P3N5 (Imm2): maximum zone-centre phonon frequency without LO shift against pressure

Goal: the pressure where P3N5 (Imm2)'s maximum zone-centre phonon frequency without LO shift comes to 1169.41 cm⁻¹, within 2.00 cm⁻¹. Calculations are done with PBEsol in VASP. We can run the calculation at 0, 4, 8 and 16 GPa only.

Start at 16 GPa. The result is 1199.44 cm⁻¹.

The first value was too high, and it came from an end setting. Only one direction is open. The next run uses 8 GPa and gives 1170.28 cm⁻¹.

This meets the target 1169.41 cm⁻¹. No further runs are needed.